# Crystals of four elements screened for a wanted Debye temperature

The aim was to find, among 11 crystals of four elements, a crystal with a Debye temperature of 304.1 K within 3.0 K. Calculations used EAM in LAMMPS, one candidate after another. For each candidate, the table gives the known mean atomic mass.

| candidate | mean atomic mass (u) |
|---|---|
| FeNiPdPt (Pmm2) | 104.0 |
| Fe2CoNi2Pt3 (Pmmm) | 109.2 |
| Fe2Ni4PdPt (Pmmm) | 81.0 |
| FeNiPdPt (R3m) | 104.0 |
| FeCoNi2Pt4 (Pmmm) | 126.6 |
| Fe4NiCu2Pt (Amm2) | 75.5 |
| Fe2Ni4CuPt (P2/m) | 75.6 |
| CoNiPdPt (P4mm) | 104.8 |
| Fe2CoNi2Pt3 (Cmmm) | 109.2 |
| Co3Ni7PdPt (Pmmm) | 74.1 |
| Fe3CoNi5Pt3 (Pmm2) | 92.1 |

The choice of candidates followed a trend from earlier results for crystals of four elements. In these, the Debye temperature mostly falls as the mean atomic mass rises.

1. The first candidate is Co3Ni7PdPt. Its Debye temperature is 368.4 K.
2. To lower the result, we chose CoNiPdPt, whose mean atomic mass is higher (104.8 u). This gives 302.2 K.

It is therefore the crystal we were looking for. The search took two runs.